Which thickness of a film with (11-20) faces gives KBrO3 (R3m) a band gap of 5.390 eV within 0.020 eV? Runs with HSE06 in VASP answer this. Crystal structures relaxed with r2SCAN before these calculations. Calculations can be run at 8.9, 11.8, 14.8 and 17.8 Å and at no other settings.

First run at 11.8 Å gives 5.614 eV. The value is too high, and the direction is not yet known. A second run at 17.8 Å gives 5.396 eV. That matches 5.390 eV within tolerance, and the search stops here, after two runs.